Task: set the share of Ni replaced by Co so that the mean nearest-neighbour distance of Al7Ni5Pt2 (P2/m) is 2.478 Å, within 0.002 Å. Method: SevenNet-l3i5. Program: SevenNet 0.13.0. The available settings are 0, 60, 80 and 100 %. No other setting can be run.

Start at 0 %. The run gives 2.504 Å. The value from the first run is too high. That run used an extreme setting, so only one direction is left. We take 80 % next. The result is 2.472 Å. Drawing a straight line through the last two results points to about 65 %. The next run is at 60 %, the nearest possible. It gives 2.481 Å. Between 60 % and 80 % there is no further setting. The target 2.478 Å lies between their results. Neither is within the tolerance. We report 60 % as the closest, with 2.481 Å. A straight line through the two results gives about 67 %.